Among 13 films that contain scandium, one is sought whose band gap equals 1.468 eV to within 0.060 eV. Calculations with r2SCAN in the unnamed plane-wave code are made for a single candidate at a time.

Earlier calculations give the following values of mean nearest-neighbour distance for the candidates.

```
candidate	crystal structure	film	mean nearest-neighbour distance (Å)
ScInCu(11-20)	P6_3/mmc	9.0 Å	2.6993
Sc3AlN4(11-20)	R-3m	7.7 Å	2.0711
ScZnPd(100)	Cmcm	4.3 Å	2.6189
ScTaO4(100)	Cmmm	13.3 Å	1.9180
ScAgGe(10-10)	P-62m	15.7 Å	2.6888
LaScTe(100)	P4/nmm	4.4 Å	3.1248
YSc2N3(001)	Immm	19.5 Å	2.2157
ScAlGaN3(11-20)	P3m1	9.7 Å	1.9047
Sc2Pt3Si2(010)	Pbam	13.0 Å	2.5332
YSc2InN4(100)	I-4m2	6.9 Å	2.2304
ScN(110)	zinc blende	5.1 Å	2.0363
Li5Sc2(110)	–	11 Å, Sc at the surface	3.0425
Sc2InN3(10-10)	P-3m1	14.0 Å	2.1510
```

Among films that contain scandium, a larger mean nearest-neighbour distance has mostly gone with a smaller band gap in earlier results. This trend is used to choose which candidate to try.

Li5Sc2(110) is taken first, and its band gap is 0.000 eV. Since the result is below the target, YSc2InN4(100) is chosen next for its smaller mean nearest-neighbour distance of 2.2304 Å. Its result is 1.187 eV. A straight line through the two most recent results gives an estimated mean nearest-neighbour distance of 2.0382 Å for the target. ScN(110), whose mean nearest-neighbour distance of 2.0363 Å is the nearest available, gives 1.468 eV. That matches the target of 1.468 eV to within tolerance, so this crystal is the one sought, found after three runs.